Using SevenNet-0+D3(BJ) in SevenNet, I compute the volume per atom of one candidate after another among 14 crystals that contain tin until one is at 21.407 Å³ to within 0.700 Å³.

For each candidate I already have the mean atomic mass:

```
candidate	mean atomic mass (u)
SiGeSn2O8 (I-4)	38.8
SrSnN2 (P4/nmm)	58.6
Sr6SnPbO2 (P4/mmm)	88.4
GeSnO4 (P-42_1m)	42.6
MgZnSn2O6 (R3)	42.3
Cd4SiSnO8 (F-43m)	51.7
Si3SnO8 (P2)	27.6
SnS2 (Pa-3)	60.9
HfSnCl8 (P2)	58.1
Zn2SnO4 (spinel)	44.8
ZrHfSn2S8 (Pm)	63.6
Hf2SiSnO8 (Cmm2)	52.6
ZnSnN2 (P2_1/c)	53.0
MgSnN2 (P3m1)	42.8
```

From what I have seen before for crystals that contain tin, the mean atomic mass and the volume per atom tend to rise together. I pick candidates on that basis.

1. I started with Hf2SiSnO8 and got 11.269 Å³.
2. That is too low, so next is a crystal with a higher mean atomic mass: Sr6SnPbO2, at 88.4 u. It gives 27.103 Å³.
3. Too high. I moved to ZrHfSn2S8, whose mean atomic mass is lower (63.6 u), and got 21.836 Å³.

That matches 21.407 Å³ within tolerance, so I have my crystal.